### Finding the biaxial strain in the (0001) plane that gives Li6ZnCd (R-3m) the density we want

This example shows how to search for the biaxial strain in the (0001) plane that brings the density of Li6ZnCd (R-3m) to 2.82 g/cm³, within 0.01 g/cm³. Each run is a PBEsol calculation in Quantum ESPRESSO 7.5. Only the following settings are available for the runs: -3.6, -2.4, -1.2 and 0 %.

A first run at 0 % returns 2.72 g/cm³.

With the value currently too low, we can use the fact that stretching a crystal usually lowers its density. This points us to -2.4 %, which gives 2.82 g/cm³. The result is close enough to the target value of 2.82 g/cm³, so no further runs are needed.